## The maximum zone-centre phonon frequency without LO shift of GaInAsP (R3m) as a function of biaxial strain in the (0001) plane

Calculations with LDA, done in VASP 6.6.1, are used to find the biaxial strain in the (0001) plane at which the maximum zone-centre phonon frequency without LO shift of GaInAsP (R3m) comes to 319 cm⁻¹, within a tolerance of 1 cm⁻¹. For reference, the available settings are -2.4, -1.2, 0, +1.2 and +2.4 %, and no others.

At +2.4 %, the first calculation yields 315 cm⁻¹. Since the first run already used the outermost setting and fell short, only one side of the range is left to try. With +1.2 %, the value comes out at 319 cm⁻¹. This lies within the tolerance, so the search ends after two runs.